Which of 12 crystals that contain phosphorus has an elastic constant C44 of 122 GPa, within 4 GPa? The elastic constant C44 is calculated with PET-MAD-S 1.6 in UPET, one candidate at a time.

The table below lists the mean nearest-neighbour distance for each candidate, taken from earlier calculations.

```
candidate	structure	mean nearest-neighbour distance (Å)
Al3Ga2AsP4	R3m	2.375
B4As2PN	R3m	1.857
In4BSb2P3	R3m	2.491
BPO4	I-4	1.475
Ti2P4Te	P-6m2	2.419
AlGa2PN2	P3m1	1.998
Al8Sb3As2P3	P3m1	2.467
HfGaP2F	P-6m2	2.324
K2Sn2SbP	P3m1	2.985
Mg3P2	P-3m1	2.584
Hf2ZnGeP4	I-4	2.430
B4PN3	P3m1	1.605
```

Earlier results for crystals that contain phosphorus show that those with a larger mean nearest-neighbour distance mostly have a lower elastic constant C44. This guides the choice of candidates.

1. For the first candidate, AlGa2PN2, the elastic constant C44 is found to be 70 GPa.
2. Since the result is too low, B4PN3 is chosen next for its smaller mean nearest-neighbour distance of 1.605 Å. The result is 238 GPa.
3. By a linear estimate from the last two results, the target corresponds to a mean nearest-neighbour distance of about 1.876 Å. The nearest remaining candidate is B4As2PN, at 1.857 Å. It gives 123 GPa.

This lies within the tolerance of the target, and the crystal is the one looked for. The search ends after three runs.